### Crystals of two elements with a given Debye temperature

Which of 12 crystals of two elements has a Debye temperature of 359 K, within 10 K? The Debye temperature is calculated for one candidate at a time with SevenNet-l3i5 in SevenNet.

For each candidate the mean atomic mass is known beforehand:

\begin{tabular}{lr}
\hline
candidate & mean atomic mass (u) \\
\hline
CoCu (P-3m1) & 61.24 \\
CoPd3 (Cu3Au type) & 94.55 \\
Y6O (P-31m) & 78.49 \\
LaB6 (Pm-3m) & 29.11 \\
NiPd (Fd-3m) & 82.56 \\
YS (rock salt) & 60.48 \\
GeSn (zinc blende) & 95.67 \\
IrRu11 (Pmm2) & 108.67 \\
InPd (CsCl type) & 110.62 \\
In2Pd (P4/mmm) & 112.02 \\
MnAu3 (Cu3Au type) & 161.46 \\
TiPd7 (Fm-3m) & 99.10 \\
\hline
\end{tabular}

Earlier results for crystals of two elements show that those with a higher mean atomic mass mostly have a lower Debye temperature, which guides the choice of candidates. The first calculation, of NiPd, yields 344 K. Since the value is too low, CoCu follows, with its lower mean atomic mass of 61.24 u. The result is 369 K. This crystal is therefore the one sought, and the search ends.